**Screening films that contain arsenic by ionisation energy**

The aim is to find, among 11 films that contain arsenic, a crystal whose ionisation energy is 4.859 eV within 0.020 eV. We use WC in SIESTA and calculate one candidate at a time. The structures used here come from an earlier relaxation with PBE. From earlier calculations, the candidates have the following band gaps.

```
candidate           crystal structure   film  band gap (eV)
AlBSbAs(11-20)                    R3m  3.9 Å          1.167
Ga5Sb4As(100)                    Imm2  4.3 Å          1.100
Al2In3As2P3(11-20)                R3m  4.1 Å          1.931
GaIn2As2N(100)                   Imm2  7.8 Å          0.764
AgBiAsI(11-20)                   P3m1  4.3 Å          1.167
Ga4InAs5(100)                    Imm2  8.3 Å          1.134
In5As2P3(100)                   I-4m2  6.4 Å          0.531
ZnGeAsP(11-20)                    R3m  8.0 Å          0.250
Ga2AsP(11-20)                     R3m  8.0 Å          1.174
GaAlAs2(11-20)                    R3m  4.1 Å          1.790
Rb3As(0001)                  P6_3/mmc  5.4 Å          0.283
```

In earlier results for films that contain arsenic, a larger band gap usually came with a higher ionisation energy. The search makes use of this.

First we calculate AlBSbAs(11-20) and obtain 5.106 eV. We need a lower value, so we choose Ga5Sb4As(100) with its smaller band gap of 1.100 eV. It gives 4.853 eV. This crystal is the one we were looking for.